The task is to identify which of 10 films that contain tin has a surface energy within 0.060 J/m² of 0.294 J/m², calculating the surface energy with LDA in CP2K for one candidate at a time. Earlier calculations give the mean nearest-neighbour distance of each candidate, listed below.

```
candidate          crystal structure    film  mean nearest-neighbour distance (Å)
NiSn(110)                       Pnma   9.6 Å                               2.4594
Ni3Sn2Bi2(001)                  C2/m  10.4 Å                               2.5408
ZrNiSn(110)             half-Heusler   4.3 Å                               2.4279
Si2Sn(110)                  I4_1/amd   7.0 Å                               2.4597
Sn2SeS(100)                   Pmn2_1   6.2 Å                               2.5213
SnSiO4(100)                   Pmn2_1   8.9 Å                               1.7930
SnPbTeSe(11-20)                  R3m   4.4 Å                               2.7839
Ge2SnTe2Se(11-20)               P3m1   4.2 Å                               2.6880
GeSnTeS(11-20)                   R3m   8.3 Å                               2.5560
CaSnO3(10-11)                    R-3   4.5 Å                               2.0968
```

Among films that contain tin, a larger mean nearest-neighbour distance has mostly gone with a lower surface energy in earlier results, and the search uses this as a guide.

The search begins with NiSn(110), which gives 1.577 J/m². Too high. Next is SnPbTeSe(11-20), whose mean nearest-neighbour distance is larger at 2.7839 Å. Result: 0.323 J/m². This is the crystal the search was looking for.